Searching crystals of space group Fmmm that contain sulfur for a target lattice parameter a

The aim is to find which of 8 crystals of space group Fmmm that contain sulfur has a lattice parameter a of 6.1029 Å to within 0.0300 Å. Candidates are taken one at a time and calculated with PBEsol in VASP.

The mean atomic mass is known beforehand for all candidates and is given in the following table.

| candidate | mean atomic mass (u) |
|---|---|
| In2TeS | 97.32 |
| Rb2Cu3S4 | 54.42 |
| Pd3PtS4 | 80.32 |
| Hg2TeS | 140.21 |
| GaTlSeS | 96.28 |
| Cs2Pt3S4 | 108.81 |
| Rb2Pd3S4 | 68.72 |
| Cs2Pd2PtS4 | 89.11 |

For crystals of space group Fmmm that contain sulfur, earlier calculations show that the lattice parameter a is mostly larger where the mean atomic mass is higher. We made use of this trend when choosing candidates. For Cs2Pd2PtS4, the first candidate, the calculated lattice parameter a is 6.2375 Å. Too high, so we move to a lower mean atomic mass. The candidate Pd3PtS4 has 80.32 u and gives 6.9346 Å. Against expectation, Pd3PtS4 took us further from the target. The mean atomic mass is clearly not the only factor, so we keep searching. To bring the value down, we take Rb2Cu3S4, which has a lower mean atomic mass (54.42 u). This gives 6.1058 Å. This crystal therefore meets the requirement, which completes the search after three runs.